### Target mean nearest-neighbour distance of In3Sb2As (Imm2) and the corresponding strain along [100] under uniaxial stress

The aim is to establish, by MACE-MPA-0 calculations in MACE, the strain along [100] under uniaxial stress at which the mean nearest-neighbour distance of In3Sb2As (Imm2) equals 2.753 Å to within 0.001 Å. The settings that can be calculated are -1.5, -0.75, 0, +0.75 and +1.5 %. Values in between cannot be run.

A first calculation at +0.75 % yields 2.751 Å.

It is known that stretching a crystal usually moves its atoms apart. As the present value is too low, the next run uses +1.5 %, which returns 2.753 Å. This meets the target of 2.753 Å within tolerance. The search is complete after two runs.